Reaching a chosen density in ZrHfO4 (Cmmm) by adjusting biaxial strain in the (001) plane

We want to find the biaxial strain in the (001) plane at which ZrHfO4 (Cmmm) attains a density of 6.99 g/cm³, to within 0.01 g/cm³. This is done with a series of calculations using SevenNet-l3i5 in SevenNet. For this question we are restricted to runs at 0, +0.5, +1 and +1.5 %.

A first calculation at 0 % returns 7.09 g/cm³.

The result up to this point is too high. It is known that stretching a crystal usually lowers its density, so the setting has to be shifted accordingly, and with +0.5 % the calculation gives 7.04 g/cm³.

From the last two points, a straight line hits the target at about +1.00 %. Running at +1 %, as close as the settings allow, yields 6.99 g/cm³.

That is within the tolerance around the target of 6.99 g/cm³, which brings the search to an end.

To close this part, the table below summarizes every run in the sequence in which it was carried out.

| strain (%) | density (g/cm³) |
|---|---|
| 0 | 7.09 |
| 0.5 | 7.04 |
| 1 | 6.99 |